Calculations with G0W0@PBE in VASP were used to find which of 11 crystals that contain gallium has a band gap of 7.8 eV, within 0.1 eV. We calculated one candidate at a time. All structures were first relaxed with LDA, a method other than the one used here. The table below gives the known mean atomic mass for each candidate.

<table>
<tr><th>candidate</th><th>structure</th><th>mean atomic mass (u)</th></tr>
<tr><td>GaAlP2</td><td>Pmc2_1</td><td>39.66</td></tr>
<tr><td>GaIn3N4</td><td>Cm</td><td>58.78</td></tr>
<tr><td>Sc2Al3GaN6</td><td>P3m1</td><td>27.05</td></tr>
<tr><td>Ga3As2P</td><td>I-4m2</td><td>65.00</td></tr>
<tr><td>Al3GaO6</td><td>R3</td><td>24.67</td></tr>
<tr><td>YGaN2</td><td>P3m1</td><td>46.66</td></tr>
<tr><td>GaIn2P3</td><td>Imm2</td><td>65.38</td></tr>
<tr><td>ScGa2InO6</td><td>P-3m1</td><td>39.52</td></tr>
<tr><td>GaAlP2</td><td>P-4m2</td><td>39.66</td></tr>
<tr><td>AlGa2N3</td><td>P3m1</td><td>34.74</td></tr>
<tr><td>AlGaInN3</td><td>P2_1</td><td>42.26</td></tr>
</table>

The search is guided by a trend seen in earlier results for crystals that contain gallium. In these, a higher mean atomic mass is mostly accompanied by a smaller band gap. The first calculation, for GaIn3N4, gave 0.6 eV. With the result below the target, we turned to Sc2Al3GaN6, whose mean atomic mass of 27.05 u is lower. It yielded 2.3 eV. Since the value was below the target, we chose a crystal with a lower mean atomic mass. The choice was Al3GaO6, at 24.67 u, which gave 7.8 eV. It is therefore the crystal that was looked for. The search required three runs.